## Control of the minimum direct gap of SiGe (P-6m2) by way of the thickness of a hydrogen-capped film with (11-20) faces

For SiGe (P-6m2), the minimum direct gap is to be brought to 3.890 eV, within 0.060 eV, by varying the thickness of a hydrogen-capped film with (11-20) faces. Calculations with PBEsol0 in the unnamed plane-wave code supply the values. The structures used here are those obtained by relaxation with r2SCAN. Runs can be performed at 5.9, 7.8, 9.8 and 11.7 Å and at no other settings.

Starting at 11.7 Å, the calculation returns 2.791 eV. A value too low at the extreme setting leaves settings on one side only. Of these, 7.8 Å comes next. Its result is 3.428 eV. The last step went the right way but not far enough. The next run, at 5.9 Å, gives 3.904 eV. The target is reached at 5.9 Å, which gives 3.904 eV.